I look for the pressure at which the density of SiC (P6_3mc) comes to 3.297 g/cm³, within 0.007 g/cm³, using PBEsol in ABINIT 10.8.3. Only the settings 0, 2.5, 5, 7.5 and 10 GPa can be calculated here.

Starting at 2.5 GPa, I get 3.263 g/cm³. The value so far is too low. Since pressure raises the density, I moved to 5 GPa, which gave 3.298 g/cm³. It meets the target of 3.297 g/cm³ within the tolerance, so I made no further runs. Exactly 3.297 g/cm³ would correspond to about 4.93 GPa, interpolated between the runs.